For 11 crystals of space group I4/mmm, the aim was to find one with a formation energy of -0.338 eV/atom, within 0.070 eV/atom. The formation energy was obtained one candidate at a time, with PBEsol in VASP 6.6.1. The mean nearest-neighbour distance of each candidate is known from earlier calculations and is listed below.

| candidate | mean nearest-neighbour distance (Å) |
|---|---|
| CuGe2 | 2.5996 |
| ZrAgGe | 2.7239 |
| Ba4ZrHfPb2O12 | 2.2650 |
| HfMo2CN2 | 2.1231 |
| K2Na2Cl2O | 2.4270 |
| Sr2ZnP2 | 2.5131 |
| Ti2Al12WMo | 2.6797 |
| Li2PbSb2O7 | 2.0446 |
| Mn3Al | 2.5256 |
| Sc2Ga2As3N | 2.3428 |
| Hf2Ti3N5 | 2.0987 |

For crystals of space group I4/mmm, a larger mean nearest-neighbour distance has been found in earlier results to go mostly with a higher formation energy. The choice was guided by this.

The first calculation was done for Hf2Ti3N5 and gave a formation energy of -1.936 eV/atom.

Too low, so the search moved to a larger mean nearest-neighbour distance, choosing Sr2ZnP2 at 2.5131 Å. It gave -0.837 eV/atom.

The last two results, joined by a straight line, reach the target at a mean nearest-neighbour distance of about 2.7013 Å. The candidate nearest to this, Ti2Al12WMo (2.6797 Å), gave -0.324 eV/atom.

The target of -0.338 eV/atom is met within the tolerance, so this crystal is the one that was sought.